### Search over biaxial strain in the (001) plane for a target density of ZrNbPb2O6 (Fm-3m)

This section determines the biaxial strain in the (001) plane for which ZrNbPb2O6 (Fm-3m) has a density of 8.261 g/cm³, with a tolerance of 0.010 g/cm³. The calculations were done with UPET 0.3.1 at the PET-MAD-S 1.6 level. Runs are limited to 0, +0.8, +1.6 and +2.4 %.

The first run, at 0 %, gives 8.356 g/cm³.

So far the value is too high. It is known that stretching a crystal usually lowers its density. The next setting is therefore +0.8 %, which gives 8.260 g/cm³.

This meets the target of 8.261 g/cm³ within the tolerance, and the search stops here.